**Finding the biaxial strain in the (0001) plane that gives HfSnSe2S2 (P3m1) a chosen mean nearest-neighbour distance**

The task is to find the biaxial strain in the (0001) plane at which the mean nearest-neighbour distance of HfSnSe2S2 (P3m1) reaches 2.5886 Å, within 0.0030 Å. We answer this with r2SCAN+rVV10 calculations in VASP. The available settings are -3, -1.5, 0, +1.5 and +3 %. Calculations at any other setting cannot be requested.

We start at +1.5 % and obtain 2.6169 Å. The current value is too high. Since stretching a crystal usually moves its atoms apart, the next setting has to lie on the side that corrects this, which is 0 %. It gives 2.6028 Å.

A linear estimate based on the last two runs points to about -1.5 %. At -1.5 %, the closest setting available, we obtain 2.5890 Å. The result is within the tolerance, which ends the search.